The aim here is to identify, among 14 crystals that contain nitrogen, a crystal whose band gap equals 1.10 eV within 0.20 eV. Candidates are calculated one after another with PBE+D3 in Quantum ESPRESSO. These calculations start from structures that had already been relaxed with PBEsol. The mean atomic mass of each candidate, already known, is listed in the following table.

| candidate | structure | mean atomic mass (u) |
|---|---|---|
| Ga5InAs5N | P3m1 | 71.00 |
| Si3N4 | P6_3/m | 20.04 |
| In6PN5 | P3m1 | 65.83 |
| BN | wurtzite | 12.41 |
| Ge3N4 | Fd-3m | 39.13 |
| Si2GeN4 | Cc | 26.40 |
| Zn3Al2Ge3N8 | Cmm2 | 36.25 |
| InAlN2 | Cm | 42.45 |
| Mg2GeSnN4 | Pc | 37.00 |
| Ge2SiN4 | P2_1/m | 32.77 |
| In2AsN | P3m1 | 79.64 |
| AlGaIn2N4 | Cm | 47.80 |
| Ga3As2N | I-4m2 | 62.17 |
| Al2PN | R3m | 24.74 |

The choice is guided by a trend in earlier results for crystals that contain nitrogen: those with a higher mean atomic mass mostly show a smaller band gap. AlGaIn2N4 is calculated first and gives 0.86 eV. The result lies below the target. A candidate with a lower mean atomic mass is therefore selected, namely InAlN2, at 42.45 u, and its calculation yields 1.14 eV. This crystal is therefore the one sought, and the search ends.